Search among crystals of space group Pmn2_1 for a given minimum direct gap

This search covers 9 crystals of space group Pmn2_1. It seeks a minimum direct gap of 4.337 eV (tolerance 0.100 eV) and calculates it with LDA in GPAW for one candidate at a time. Structures were relaxed beforehand with PBEsol.

Already available for all candidates is the mean atomic mass:

| candidate | mean atomic mass (u) |
|---|---|
| FeAsCl | 55 |
| GeSnO4 | 43 |
| LiBiTeSe | 106 |
| Li2AlGaO4 | 22 |
| ScHO2 | 19 |
| AlHO2 | 15 |
| InHO2 | 37 |
| GaAlAs2 | 62 |
| MgZnTe2 | 86 |

Earlier results for crystals of space group Pmn2_1 show that those with a higher mean atomic mass mostly have a smaller minimum direct gap. This guides the choice here.

For GeSnO4, the first candidate, the result is 0.919 eV.

Below the target. A lower mean atomic mass is tried with AlHO2 (15 u), which gives 5.981 eV.

A linear estimate gives a mean atomic mass of about 24 u. The closest remaining candidate is Li2AlGaO4, at 22 u, with 3.779 eV.

Joining the last two results by a straight line points to a mean atomic mass of about 20 u. Among the rest, ScHO2, at 19 u, is closest. Its result is 4.337 eV.

This crystal is the one looked for, found after four runs.